We searched 8 crystals that contain gallium for a band gap of 0.75 eV within 0.04 eV, running optB88-vdW in CP2K on one candidate at a time. Earlier calculations had given the volume per atom for every candidate, as listed below.

| candidate | structure | volume per atom (Å³) |
|---|---|---|
| LaGaPd2Sb | Pma2 | 22.103 |
| Sr2Ta2GaIr4 | C2/m | 22.098 |
| YGaN2 | R-3m | 12.289 |
| InGaZnO4 | R3m | 12.213 |
| Ga5As4P | Imm2 | 23.448 |
| AlGa2B3As3N3 | P-62m | 16.516 |
| Al2GaSb3 | Imm2 | 30.406 |
| Ga2TeSe2 | R3m | 24.789 |

Earlier results for crystals that contain gallium showed that those with a larger volume per atom mostly had a smaller band gap, and this guided the choice.

First, InGaZnO4 was calculated and gave 1.06 eV. The value exceeded the target, so we moved to a larger volume per atom and took AlGa2B3As3N3 (16.516 Å³), which gave 0.73 eV. This was the crystal being looked for, and the search ended there.